**Finding the thickness of a film with (101) faces that sets the work function of Ti2Pd (I4/mmm)**

At what thickness of a film with (101) faces does the work function of Ti2Pd (I4/mmm) reach 3.247 eV, to within 0.004 eV? We answer this with calculations using r2SCAN in the unnamed code. Only the settings 5.9, 8.8, 11.8 and 14.7 Å can be computed. Intermediate values are not available.

The first run, at 11.8 Å, gives 3.236 eV. The result falls short of the target, and one run gives no sense of direction, so the next trial is at 5.9 Å. It returns 3.487 eV. The target lies between the results at 5.9 Å and 11.8 Å, so the next run is at 8.8 Å, between the two. It gives 3.246 eV. The value is now close enough to 3.247 eV, and no further runs are needed.